### Mean nearest-neighbour distance of Ti3SiO8 (C2/m) as a function of biaxial strain in the (001) plane

This search looks for the biaxial strain in the (001) plane at which the mean nearest-neighbour distance of Ti3SiO8 (C2/m) comes to 1.877 Å, to within 0.001 Å. PBE calculations, run in VASP 6.6.1. The grid of settings is fixed at -0.8, 0, +0.8 and +1.6 %, so every run has to use one of these.

First run at 0 % gives 1.866 Å. As stretching a crystal usually moves its atoms apart, a value that is too low calls for a step toward +1.6 %. That run gives 1.877 Å. The target is met within tolerance after two runs. No further runs.